Using HSE06@PBE in GPAW, I searched for the biaxial strain in the (010) plane at which In2SiGeO7 (Cm) has a band gap of 4.131 eV, within 0.009 eV. The crystal structures had been relaxed with PBEsol before these calculations. The available runs are at -2, -1, 0, +1 and +2 %, and computing at any other setting was not possible.

I began at -1 % and got 4.286 eV. Since the value is too high and a single point gives no direction, I tried -2 % next, which gives 4.306 eV. Moving that way didn't help, so the run goes to +1 % instead. It gives 4.176 eV. Based on a straight line through the previous two runs, about +2.0 % should do it. Running at +2 %, the nearest option, gives 4.129 eV. That is within tolerance of the target, so the search stops here.

Below is each run mentioned above, listed in the order it was made.

```
strain (%),band gap (eV)
-1,4.286
-2,4.306
1,4.176
2,4.129
```